Finding the thickness of a film with (110) faces that gives CdSe (zinc blende) a chosen electron affinity

We want to find the thickness of a film with (110) faces at which CdSe (zinc blende) has an electron affinity of 3.9 eV, with a tolerance of 0.1 eV. To do this, we run PBE calculations in VASP 6.6.1 at several settings. The available settings are 4.4, 6.6, 8.8 and 11 Å. Any answer therefore has to be one of these values.

To start, we try 8.8 Å, which gives 4.4 eV. That is higher than we want. One run alone does not show which way the setting should change, so a second run follows at 4.4 Å, giving 3.9 eV. This result meets the target within the tolerance, so we stopped the search at this point.